**Finding the shear strain between [001] and [110] that gives WO3 (ReO3 type) a chosen minimum direct gap**

To find the shear strain between [001] and [110] at which WO3 (ReO3 type) has a minimum direct gap of 1.976 eV within 0.010 eV, runs at several settings are calculated with r2SCAN in the unnamed code. Calculations are available only at 0, +2.25, +4.5 and +6.75 %.

The first run, at 0 %, gives 2.027 eV.

The search began at the end of the range of settings, where the result came out too high. This leaves settings on one side only. With +4.5 % the calculation gives 1.894 eV.

The last two runs, joined by a straight line, point to about +1.7 %. The nearest setting on offer is +2.25 %. It gives 1.969 eV.

That is close enough to the target of 1.976 eV, and the search stops here.